We look for the strain along [0001] under uniaxial stress that brings the mean nearest-neighbour distance of GaAlP2 (P3m1) to 2.3619 Å, allowing a tolerance of 0.0009 Å. The calculations use PBEsol in Quantum ESPRESSO 7.5. Calculations are available only at -2, -1, 0, +1 and +2 %, so the answer has to be one of these settings.

The first run, at 0 %, gives 2.3594 Å. With the value too low, the relevant fact is that stretching a crystal usually moves its atoms apart. Accordingly the next run uses +1 %, giving 2.3618 Å. We have thus reached 2.3619 Å within the tolerance, and the search finishes here.